### ZrSi3O8 (P3): minimum direct gap against strain along [0001] under uniaxial stress

Calculations with PBE in CP2K 2026.2 are used to find a suitable strain along [0001] under uniaxial stress for ZrSi3O8 (P3). The target is a minimum direct gap of 5.03 eV. The tolerance is 0.01 eV. Before these calculations, the structures had been relaxed with r2SCAN. Calculations are restricted to the settings -0.8, 0, +0.8 and +1.6 %.

The search starts at 0 %. The result is 5.10 eV.

The result lies above the target. The direction of change is not yet known. The next run, at +0.8 %, gives 5.03 eV.

The target of 5.03 eV is reached within the tolerance. The search stops after two runs.